### Which of the crystals of space group P4/mmm has the effective electron mass we want

Out of 8 crystals of space group P4/mmm, we want the one with an effective electron mass of 0.214 mₑ, give or take 0.010 mₑ. Each candidate gets its own PBE run in Quantum ESPRESSO 7.5. We already know the band gap of each candidate from earlier calculations. Here they are.

| candidate | band gap (eV) |
|---|---|
| BaCdF4 | 3.78 |
| Cs2BaPbCl6 | 2.85 |
| Mg2ZrSnO6 | 0.63 |
| CsYHf2O6 | 3.01 |
| LiCuCl2 | 0.46 |
| LiLaSn2O6 | 1.44 |
| CaSn2PbO6 | 1.22 |
| BaSrTi2O6 | 1.80 |

Earlier results for crystals of space group P4/mmm show a pattern. Those with a larger band gap mostly have a larger effective electron mass. We use that to pick the next candidate.

For Cs2BaPbCl6, the effective electron mass is 0.394 mₑ. That's our starting point. The value is too high, so we move to a smaller band gap. We take LiLaSn2O6 (1.44 eV) and get 0.210 mₑ. That is within the tolerance of the target. So we have found it, after two runs.